Matching a wanted mean nearest-neighbour distance within a set of crystals that contain yttrium

Here we search 11 crystals that contain yttrium for a mean nearest-neighbour distance of 2.5061 Å, allowing 0.0300 Å. The calculations use PBE in VASP and treat one candidate at a time.

The table below lists the mean atomic mass of each candidate, which is already known.

\begin{tabular}{lrr}
\hline
candidate & structure & mean atomic mass (u) \\
\hline
LaY3O6 & Pm & 50.16 \\
YFeCu & Imma & 69.43 \\
YBiTeO2 & I4mm & 91.50 \\
YScGaN3 & P3m1 & 40.93 \\
YScAl2N4 & Cm & 30.48 \\
YTaO4 & P2\_1 & 55.64 \\
Y2Sc4InN7 & R3m & 40.75 \\
YNbO4 & C2/c & 40.97 \\
YSc6InN8 & Pmm2 & 36.59 \\
YScO3 & R3c & 36.37 \\
Y2CuAu & Heusler & 109.58 \\
\hline
\end{tabular}

Among crystals that contain yttrium, a higher mean atomic mass has mostly gone together with a larger mean nearest-neighbour distance in earlier results. This helps us decide which candidate to try next. For YTaO4, the first crystal we calculate, the mean nearest-neighbour distance is 2.0459 Å. Since the value is too low, the next candidate should have a higher mean atomic mass. We take YBiTeO2, with 91.50 u, which gives 2.5150 Å. The result lies within the tolerance, which makes this the crystal sought. No further candidates need to be checked.